### The formation energy of crystals that contain sodium and how to select by it

Which of 9 crystals that contain sodium has a formation energy of -0.82 eV/atom, to within 0.09 eV/atom? We calculate the formation energy for one candidate at a time, using PBEsol in VASP 6.6.1. We start from what earlier calculations have already established, namely the volume per atom of each candidate, given in the table that follows.

\begin{tabular}{lrr}
\hline
candidate & structure & volume per atom (Å³) \\
\hline
Na2TaNbO6 & P4/m & 11.896 \\
NaLi3O2 & Pn-3m & 9.914 \\
NaLaSi2O6 & P4/mmm & 9.521 \\
Na3BiO4 & P2/c & 13.141 \\
NaAgO & I4/mmm & 16.931 \\
Na2Cu2TeSe & P4mm & 20.283 \\
NaCd13 & Fm-3c & 22.826 \\
NaYCo4O8 & F-43m & 10.326 \\
Na3Cr3GeO8 & P2/m & 10.674 \\
\hline
\end{tabular}

Earlier results for crystals that contain sodium show that those with a larger volume per atom mostly have a higher formation energy, and we use this to guide the choice among the candidates.

1. First we calculate Na2Cu2TeSe and obtain a formation energy of -0.51 eV/atom.
2. This is too high, so we turn to a crystal with a smaller volume per atom: NaAgO, whose volume per atom is 16.931 Å³. It gives -0.82 eV/atom.

We have therefore found the crystal we were looking for, after two runs in total.